Which of 13 crystals of space group P3m1 has a minimum direct gap of 0.27 eV, within 0.06 eV? We calculate the minimum direct gap for one candidate at a time, using optB88-vdW in VASP 6.6.1. Earlier calculations give the mean nearest-neighbour distance for each candidate. They are listed in the table below.

| candidate | mean nearest-neighbour distance (Å) |
|---|---|
| BaAlSiH | 2.15 |
| Al2GaAs2P | 2.43 |
| YScAlN3 | 2.22 |
| SiGe | 2.41 |
| YScInN3 | 2.33 |
| SrAlSiH | 2.12 |
| MoSeS | 2.48 |
| SiC5 | 1.59 |
| SnAsBr | 2.82 |
| SiSeS | 2.40 |
| YScGaN3 | 2.26 |
| GeBi3SbSe7 | 2.89 |
| Ge5SnTeSe5 | 2.77 |

For crystals of space group P3m1, earlier results show that the mean nearest-neighbour distance and the minimum direct gap mostly move in opposite ways. So a larger mean nearest-neighbour distance points to a smaller minimum direct gap. I chose candidates with this in mind.

Our first candidate is YScInN3, with a calculated minimum direct gap of 2.08 eV. That value is too high. We move to a larger mean nearest-neighbour distance and take SnAsBr, whose mean nearest-neighbour distance is 2.82 Å. The result is 0.79 eV. Since the result is too high, we look for a larger mean nearest-neighbour distance. GeBi3SbSe7 has 2.89 Å. Its result is 0.24 eV. That matches the target of 0.27 eV within the tolerance. The search ends with this crystal.